Value of share of Ga replaced by Al giving a required band gap for GaSb (zinc blende)

For GaSb (zinc blende), the share of Ga replaced by Al is varied until the band gap is 0.398 eV within 0.020 eV. All runs use PBE in FLEUR MaX-R8.1. The available settings are limited to 0, 50, 75 and 100 %.

Starting at 50 % gives 0.346 eV.

This is too low, and one run does not show which way to go. A second run at 100 % gives 1.226 eV.

The target is enclosed by the runs at 50 % and 100 %. The run at 75 % yields 0.404 eV.

The result is within the tolerance, and the search stops.